Looking among crystals that contain oxygen for a set density

Aim: among 12 crystals that contain oxygen, find one with a density of 4.16 g/cm³, within 0.20 g/cm³. Candidates are calculated one by one with BLYP in the unnamed plane-wave code. The table lists the mean atomic mass of each candidate, which is already known.

```
candidate	structure	mean atomic mass (u)
GaPO4	I-4	27.4
LaAgO2	P6_3/mmc	69.7
Zn3CdO4	Pm	46.6
Ba2ZrTiO6	Fm-3m	51.0
KLiTa2O6	Fm-3m	50.4
ZrHf3O8	P-42m	62.9
Sr2ZrTiO6	I4/m	41.0
LiTaO3	cubic perovskite	47.2
MgSiO3	R-3	20.1
AlPO4	I-4	20.3
Ca2ZrTiO6	I4/m	31.5
KTaO3	cubic perovskite	53.6
```

For crystals that contain oxygen, earlier results link a higher mean atomic mass with a higher density in most cases. That trend steers the choice of candidate.

The first candidate is LaAgO2, with a density of 5.64 g/cm³.

That is too high, so next comes a crystal with a lower mean atomic mass: KTaO3, at 53.6 u. It gives 6.67 g/cm³.

KTaO3 does not follow the guide: its result is further off. Mean atomic mass alone does not decide the matter, and the search continues. Since the value is too high, Ca2ZrTiO6 is chosen for its lower mean atomic mass of 31.5 u. Its result is 4.11 g/cm³.

This crystal is the one sought. The search is complete after three runs.